Which of these 11 crystals that contain calcium has a Debye temperature of 151 K, within 30 K? We find out by calculating one candidate after another with PET-OMAD-S in UPET. The table lists the mean nearest-neighbour distance of every candidate, taken from earlier calculations.

| candidate | structure | mean nearest-neighbour distance (Å) |
|---|---|---|
| CaMg3O4 | Pm-3m | 2.1993 |
| Ca3CdHg2 | P-3m1 | 3.1997 |
| K5Ca2Bi3 | I4/mmm | 3.4912 |
| CaMg2N2 | P-3m1 | 2.2107 |
| Ca4S3O | Pm-3m | 2.7352 |
| CaAl2C2 | P-3m1 | 2.1774 |
| Ca2AsBr | R-3m | 2.9418 |
| CaBr2 | Pnnm | 2.8667 |
| Ca2ZnN2 | I4/mmm | 2.0412 |
| SrCaCu4Si4 | Cmmm | 2.5311 |
| Ca3SbN | Pm-3m | 2.5998 |

The choice is guided by earlier results for crystals that contain calcium, in which a larger mean nearest-neighbour distance mostly meant a lower Debye temperature.

SrCaCu4Si4 first. Its Debye temperature is 448 K. Above target. Next is Ca3CdHg2, with a larger mean nearest-neighbour distance of 3.1997 Å. Result: 197 K. A linear estimate puts the required mean nearest-neighbour distance at about 3.3222 Å. Among the remaining crystals K5Ca2Bi3, at 3.4912 Å, is nearest. Its result is 156 K. K5Ca2Bi3 gives 156 K, which meets the target of 151 K. That took three runs.